**The share of S replaced by Se at which TiSnS4 (single layer) reaches the wanted lattice parameter b**

Our aim was to tune the share of S replaced by Se until the lattice parameter b of TiSnS4 (single layer) came within 0.01 Å of 6.61 Å. All runs were done in VASP with PBE. The calculations could be done at 0, 25, 50, 75 and 100 % only.

The first run, at 25 %, gives 6.41 Å. This is lower than we want, and we need a second point to see which way to go. At 75 % we get 6.61 Å. This meets the target of 6.61 Å within the tolerance, which ends the search.